Exercise: which of 15 crystals that contain germanium has a formation energy of −0.5720 eV/atom, within 0.1000 eV/atom? The formation energy is calculated with PBEsol in VASP, one candidate at a time.

Start with what is known. Earlier calculations give the following volumes per atom for the candidates.

| candidate | structure | volume per atom (Å³) |
|---|---|---|
| Co2NiSiGe | P3m1 | 11.951 |
| AgGeF6 | P-1 | 13.302 |
| Sc2GeTe4 | R-3m | 28.855 |
| Zr2SiGeO8 | Pmmm | 10.898 |
| Co3PdSi3Ge | Pm | 12.484 |
| SiGe4 | I-4m2 | 22.159 |
| Si2GeSnN4 | I-4 | 12.553 |
| LiGe | I4_1/amd | 15.367 |
| Co3Pt2Si3Ge2 | P3m1 | 14.847 |
| MgTiGeO5 | Amm2 | 11.058 |
| NiPd2RuGe2 | P-4m2 | 14.162 |
| CrGe2S3 | Immm | 17.712 |
| Pt2SiGe | P2_1/m | 15.557 |
| Ge4PbTe2Se3 | I4mm | 25.479 |
| BaGe2PbO6 | P4/mmm | 11.719 |

To choose, we look at earlier results for crystals that contain germanium. There, a higher formation energy mostly goes with a larger volume per atom.

We start with BaGe2PbO6. The result is −1.8351 eV/atom.

This is too low. So we pick a crystal with a larger volume per atom: CrGe2S3, with 17.712 Å³. It gives −0.2892 eV/atom.

A straight line through the last two results puts the target at a volume per atom of about 16.616 Å³. Of the crystals left, Pt2SiGe comes nearest, with 15.557 Å³. It gives −0.6248 eV/atom.

This crystal meets the target of −0.5720 eV/atom. We stop after three runs.